At what biaxial strain in the (100) plane does the in-plane stress of YCrO3 (Pnma) come to 5.5 GPa (within 0.6 GPa)? To find out, we ran MACE-MPA-0+D3(BJ) calculations in MACE 0.3.16. The available settings are -2, -1, +1 and +2 %, and no others can be run.

The first run, at −1 %, gives −3.0 GPa. So far the result is too low. The physics helps here: more stretching needs more tensile stress. Following that, we go to +1 %, which gives 2.9 GPa. From a straight line through the last two points, the target should be at roughly +1.9 %. At +2 %, the nearest setting, we get 5.6 GPa. That lands within the tolerance, so we are done after three runs.